**Matching a target minimum direct gap among crystals that contain carbon**

Which of 13 crystals that contain carbon has a minimum direct gap of 1.26 eV, within 0.20 eV? The minimum direct gap is calculated for one candidate at a time with LDA in CP2K. The mean nearest-neighbour distance of each candidate is known from earlier calculations. The table lists it.

```
candidate         mean nearest-neighbour distance (Å)
Ti2Si3C5 (P3m1)                                  1.90
Al4C3 (R-3m)                                     1.94
Si13C (R3)                                       2.17
Si4PbC5 (I-4)                                    1.90
Si5Ge2PbC4 (R3)                                  2.00
MgCN2 (R-3m)                                     1.46
CaCN2 (R-3m)                                     1.53
YAlCO (P6_3mc)                                   1.98
SiC (R-3m)                                       1.79
Si2SnCO8 (P-4m2)                                 1.52
TiSiC2 (P-4m2)                                   1.92
Si4SnC5 (P3m1)                                   1.88
CO2 (P3_121)                                     1.38
```

For crystals that contain carbon, earlier results link mean nearest-neighbour distance and minimum direct gap. A larger mean nearest-neighbour distance usually comes with a smaller minimum direct gap. The next candidate is chosen on this basis.

1. The search starts with CaCN2. The result is 4.19 eV.
2. That is too high. The next candidate has a larger mean nearest-neighbour distance. It is Al4C3, at 1.94 Å, and it gives 2.11 eV.
3. The linear estimate from the last two results is a mean nearest-neighbour distance of about 2.11 Å. Among the remaining candidates, Si13C is nearest, with 2.17 Å. The result is 1.26 eV.

Its value meets the target of 1.26 eV. This is the crystal that was looked for.